How the biaxial strain in the (0001) plane sets the mean nearest-neighbour distance of YSc2InO6 (R3)

Here we want to know what biaxial strain in the (0001) plane brings the mean nearest-neighbour distance of YSc2InO6 (R3) to 2.097 Å, within a tolerance of 0.001 Å. Each step is a calculation with PET-OMAD-S using UPET 0.3.1. In this tutorial, the only settings we can run are 0, +0.5, +1 and +1.5 %.

Starting at 0 %, the result is 2.080 Å. So far the value is too low. Since stretching a crystal usually moves its atoms apart, the next setting should lie on the side this points to, so we try +0.5 %. It gives 2.085 Å. A straight line through the last two runs reaches the target at about +1.70 %. The nearest available setting is +1.5 %, which gives 2.097 Å. That is within the tolerance of the target, so the search is finished.